# Data for GeSiC2 (P-4m2): volume per atom against biaxial strain in the (001) plane

At which biaxial strain in the (001) plane does the volume per atom of GeSiC2 (P-4m2) reach 11.05 Å³, within 0.01 Å³? This is determined by calculations with SevenNet-0+D3(BJ) in SevenNet. No settings other than -2.25, -1.5, -0.75 and 0 % were considered in the calculations.

At 0 %, the first run yields 11.13 Å³. The next run used −0.75 %, which gave 11.05 Å³. This setting was chosen on the side indicated by physics, since stretching a crystal usually gives it more volume and the preceding value was too high. This value lies within the tolerance, so the search was concluded after two runs.